For Al3Ag (P4/mmm), the biaxial strain in the (001) plane was sought at which the maximum zone-centre phonon frequency without LO shift equals 297.83 cm⁻¹ to within 1.00 cm⁻¹, using VASP with PBE. Calculations are available only at -3, -2, -1 and 0 %.

The first run, at 0 %, gave 286.96 cm⁻¹. The first run was made at the extreme end of the available settings, and its result was too low. Only settings on one side therefore remain, and -2 % was taken next. It gave 300.68 cm⁻¹. Since the target is bracketed by the runs at -2 % and 0 %, the next run was placed at -1 %, giving 294.40 cm⁻¹. No setting meets the target. The target of 297.83 cm⁻¹ lies between the results for the neighbouring settings -2 % and -1 %, but neither is within the tolerance. The closest result, 300.68 cm⁻¹, was obtained with -2 %. Linear interpolation between the two results reaches the target at about -1.5 %.

All runs described above are listed in the following table in the order in which they were carried out.

<table>
<tr><th>strain (%)</th><th>max. phonon at Γ, no LO shift (cm⁻¹)</th></tr>
<tr><td>0</td><td>286.96</td></tr>
<tr><td>-2</td><td>300.68</td></tr>
<tr><td>-1</td><td>294.40</td></tr>
</table>